We want the biaxial strain in the (100) plane at which the density of Sn4Se3S5 (Cm) comes to 5.21 g/cm³, give or take 0.01 g/cm³. Calculations with LDA in CP2K 2026.2 should tell us. For this study, runs are limited to -4.5, -3, -1.5 and 0 %, with nothing in between.

We start at 0 % and get 5.12 g/cm³.

So far the result is too low. We know that stretching a crystal usually lowers its density, so that points to -3 % as the next setting. It gives 5.30 g/cm³.

A linear estimate from the last two points puts the target near -1.5 %, so we run the closest setting, -1.5 %, and get 5.21 g/cm³.

Good enough: it is inside the tolerance band around 5.21 g/cm³, so no further runs are needed.